It is to be determined which of 8 single layers reaches an electron affinity of 4.3 eV, with a tolerance of 0.1 eV. The calculations are run one candidate at a time in CP2K 2026.2, with PBE.

The band gap of each candidate, known from earlier calculations, is listed in the table below.

| candidate | band gap (eV) |
|---|---|
| TiW2Se5S | 0.5 |
| Ge2TeSe | 1.0 |
| PbF2 | 3.5 |
| Al4Se3S | 2.0 |
| HfPtSnSe6 | 0.8 |
| CaHI | 3.8 |
| CaHBr | 4.5 |
| CaHCl | 4.1 |

Earlier results for single layers show that those with a larger band gap mostly have a smaller electron affinity. This was used to guide the choice of candidates.

For CaHCl, the first candidate, an electron affinity of 2.7 eV is calculated.

Too low a value is found, so the search moves to a smaller band gap. For Ge2TeSe, with 1.0 eV, 3.6 eV is obtained.

The result is below the target. TiW2Se5S, whose band gap is smaller (0.5 eV), is calculated next, and 5.1 eV is obtained.

Fitting a straight line to the last two results gives a band gap of about 0.8 eV. So HfPtSnSe6 is next, at 0.8 eV. Its result is 4.9 eV.

Search outcome: no match. According to the guiding rule and the values computed so far, the wanted crystal should have a band gap in the range 0.8 eV to 1.0 eV. No candidate left untested falls within this range. The closest value, 4.9 eV, was given by HfPtSnSe6.